The task is to find the biaxial strain in the (001) plane at which WMoSe2S2 (Pm) has a density of 7.52 g/cm³, within 0.01 g/cm³. Calculations with PBE+D3(BJ), run in VASP 6.6.1, provide the answer. The available runs cover -1.5, -1, -0.5 and 0 % and nothing in between.

We start at 0 % and obtain 7.45 g/cm³. The value so far is too low. Since stretching a crystal usually lowers its density, the next setting to try is -1 %, which gives 7.57 g/cm³. A straight line through the last two runs reaches the target at about -0.58 %. The nearest available setting is -0.5 %, which gives 7.51 g/cm³. This result falls inside the tolerance, and the search stops here.